**Search over biaxial strain in the (0001) plane for a target volume per atom of TaNb3C4 (P-6m2)**

Target: volume per atom of TaNb3C4 (P-6m2) equal to 13.808 Å³, within 0.030 Å³. The biaxial strain in the (0001) plane needed is found from PBE calculations in SIESTA. Only the settings 0, +0.8, +1.6 and +2.4 % are available for calculation.

At 0 %, 13.284 Å³ is obtained. Because stretching a crystal usually gives it more volume, and the value obtained so far is too low, the search was moved to +1.6 %. This run gave 13.644 Å³. By a straight line through the two latest results, the target lies at about +2.33 %. The run at +2.4 %, nearest to it, gives 13.824 Å³. The value is within the tolerance, and the search was stopped here, after three runs.